At what share of Cd replaced by Mg does CdHgS2 (R3m) reach a density of 5.0 g/cm³, within 0.1 g/cm³? I addressed this with a series of PBEsol calculations in the unnamed code. Calculations can be carried out only at the following settings: 0, 33.3, 66.7 and 100 %.

I started the search at 33.3 %, which gave 5.9 g/cm³.

The result is too high, but one point cannot show the direction of change, so I added a run at 0 %. This gave 6.3 g/cm³.

The change was in the wrong direction. Switching to 100 %, on the other side, gave 5.0 g/cm³.

With this value inside the tolerance, I stopped the search after three runs in total.